### The Young's modulus of crystals that contain zirconium and the search for a match

The search covers 11 crystals that contain zirconium. The goal is a Young's modulus of 106.56 GPa, within 10.00 GPa. One by one, candidates get a PET-MAD-S 1.6 calculation in UPET. For each candidate, the mean nearest-neighbour distance comes from earlier calculations. They are listed here.

```
candidate   structure  mean nearest-neighbour distance (Å)
Ca3ZrHf2N6       C2/m                                2.294
ZrTaN2           C2/m                                2.222
Zr4HfCN4          R3m                                2.281
Zr2RuN       P6_3/mmc                                2.416
ZrTaSi2          R-3m                                2.589
Zr2As3S12N         Pm                                2.106
Zr3Hf5Si8          Pm                                2.568
ZrHfSiGe           Pm                                2.620
Zr2TiN3          P2/m                                2.214
ZrSnSe4          Imma                                2.700
ZrIn3N4         Pm-3m                                2.327
```

A rule of thumb guides the next pick. In earlier results for crystals that contain zirconium, those with a larger mean nearest-neighbour distance mostly have a lower Young's modulus.

We start with Zr2RuN. The result is 223.65 GPa. That is too high. So the next crystal should have a larger mean nearest-neighbour distance. We pick ZrHfSiGe, with 2.620 Å. It gives 191.55 GPa. To bring the value down, we need a larger mean nearest-neighbour distance. ZrSnSe4 has 2.700 Å and gives 53.66 GPa. So the search comes up empty. The wanted mean nearest-neighbour distance should sit between 2.620 Å and 2.700 Å. That follows from the results so far and from the rule that guided the search. But none of the remaining candidates lies in that range. The closest was ZrSnSe4, with 53.66 GPa.